Searching among crystals of four elements for a chosen formation energy

Which of 15 crystals of four elements has a formation energy of -2.37 eV/atom, within 0.10 eV/atom? To answer this, the formation energy of one candidate after another is calculated with PBE in VASP.

Earlier calculations provide the mean nearest-neighbour distance for every candidate. These values are collected in the following table.

\begin{tabular}{lrr}
\hline
candidate & structure & mean nearest-neighbour distance (Å) \\
\hline
AlIn4As2N3 & R3m & 2.24 \\
Cd2CoNiSb8 & P-1 & 2.60 \\
Ga4InAs2P3 & R3m & 2.44 \\
Mg3Zn2Be3S8 & C2/m & 2.27 \\
BaSrZr2O6 & Imm2 & 2.22 \\
Y2TaNbO8 & C2 & 1.97 \\
LiOsSn2O6 & Fm-3m & 2.09 \\
La2LuAlO6 & P4/mmm & 2.11 \\
Cd3BiAs2P & P-6m2 & 2.66 \\
Mg4TeSeS2 & R3m & 2.53 \\
Ca2NbMnO6 & P4/mmm & 2.08 \\
MgZnSn2O6 & Pmc2\_1 & 2.05 \\
Mg2Co3GeO6 & P3m1 & 2.14 \\
Zn2Fe3RuGe2 & I4mm & 2.50 \\
MgZnB4C4 & P2/m & 1.73 \\
\hline
\end{tabular}

Earlier results for crystals of four elements show that those with a larger mean nearest-neighbour distance mostly have a higher formation energy. This trend guides the choice of the next candidate. The search starts with Ga4InAs2P3. Its calculated formation energy is -0.32 eV/atom. The value is above the target. The next candidate therefore has a smaller mean nearest-neighbour distance: Y2TaNbO8, at 1.97 Å, gives -3.25 eV/atom. Joining the last two results with a straight line points to a mean nearest-neighbour distance of about 2.11 Å. Among those still untried, La2LuAlO6 (2.11 Å) is nearest, and its result is -3.22 eV/atom. The result lies below the target, so the next choice is Mg3Zn2Be3S8, with a larger mean nearest-neighbour distance of 2.27 Å. This gives -0.84 eV/atom. A straight line through the last two results puts the target at a mean nearest-neighbour distance of about 2.17 Å. Of the crystals left, Mg2Co3GeO6 comes nearest (2.14 Å), and it gives -1.27 eV/atom. The search for a crystal with a target of -2.37 eV/atom stops here without a result. Judging from the computed values and the guiding rule, such a crystal would need a mean nearest-neighbour distance between 2.11 Å and 2.14 Å, and no candidate left to try lies in that interval. The nearest value came from La2LuAlO6, which reached -3.22 eV/atom.